The question here is which biaxial strain in the (0001) plane gives MnS (R-3m) a band gap of 0.630 eV, within 0.010 eV. It is answered by a series of PBE calculations in GPAW. Calculations are available only at the settings -2.25, -1.5, -0.75 and 0 %.

The search begins at 0 %, where the result is 0.698 eV. First run: extreme setting, value too high. Only the settings on one side remain, so -0.75 % comes next. Result: 0.629 eV. Since this value is within the tolerance of the target value, no further runs are needed. Between the runs, an interpolated estimate gives about -0.739 % as the setting for exactly 0.630 eV.